Which of 9 crystals that contain selenium has a band gap of 1.489 eV, within 0.020 eV? The band gap is calculated for one candidate at a time with B3PW91 in PySCF. A relaxation with PBE+D3(BJ) preceded these calculations and fixed the structures.

The candidates and their known mean atomic masses are as follows.

| candidate | structure | mean atomic mass (u) |
|---|---|---|
| WMoSe4 | P-6m2 | 99.3 |
| ZrSeS | P3m1 | 67.4 |
| AlGaTeSe | P3m1 | 75.8 |
| WSeS | P6_3mc | 98.3 |
| MoTeSe | R3m | 100.8 |
| Al2TeSe | P-6m2 | 65.1 |
| MoTeSe | P6_3mc | 100.8 |
| Al4Te2SeS | P3m1 | 59.3 |
| SnSe2 | CdI2 type | 92.2 |

Among crystals that contain selenium, a higher mean atomic mass has mostly gone with a smaller band gap in earlier results, and the search uses this. We begin with Al2TeSe. Its band gap comes out as 1.894 eV. The result is above the target. We turn to WMoSe4, whose mean atomic mass is higher at 99.3 u, and obtain 1.713 eV. Too high. The next candidate should have a higher mean atomic mass, so we take MoTeSe (R3m) (100.8 u). Its result is 1.478 eV. That settles the search: this crystal is the one wanted.